### Search over share of F replaced by H for a target band gap of CaF2 (fluorite)

The task is to find the share of F replaced by H at which the band gap of CaF2 (fluorite) reaches 4.6 eV, within 0.1 eV. This is determined by calculations with PBEsol+D3 in SIESTA. Runs are limited to 0, 37.5, 50, 87.5 and 100 %.

At 87.5 %, the calculated value is 0.8 eV. Too low. With a single point the direction is undetermined, so 50 % is tried next and gives 4.6 eV. This meets the target of 4.6 eV within the tolerance, and the search stops here.